Setting the biaxial strain in the (010) plane for a given volume per atom of AlIn2Cu3O6 (C2/m)

This page records a search for the biaxial strain in the (010) plane that gives AlIn2Cu3O6 (C2/m) a volume per atom of 12.56 Å³, within 0.03 Å³. All runs were made with PBEsol in GPAW. Only the settings 0, +1.5, +3 and +4.5 % can be used for the runs.

The first run is made at 0 %, and 12.38 Å³ is obtained. Because stretching a crystal usually gives it more volume, a value that is too low indicates on which side the next setting should lie. The setting +3 % was taken and yielded 12.81 Å³.

From a straight line through the last two results, the target is expected near +1.3 %. The run is made at +1.5 % and gives 12.58 Å³. The result lies close enough to the target, and no further runs are needed. In total, three runs were made.

The runs are summarised below in the order in which they were made.

| strain (%) | volume per atom (Å³) |
|---|---|
| 0 | 12.38 |
| 3 | 12.81 |
| 1.5 | 12.58 |